Target minimum direct gap of NaNO2 (Imm2): scan over thickness of a film with (110) faces

This search looked for the thickness of a film with (110) faces at which NaNO2 (Imm2) had a minimum direct gap of 2.54 eV, within 0.01 eV. All runs used PBE in GPAW. Before these calculations, the structures were relaxed with r2SCAN. Calculations were possible only at 6.1, 9.1, 12.1 and 15.2 Å, so the search was restricted to these settings.

The first run, at 12.1 Å, gave 2.49 eV. Because the value was too low and one run could not tell the direction, the next run was placed at 9.1 Å. It gave 2.54 eV. That result was close enough to 2.54 eV, so the search stopped after two runs.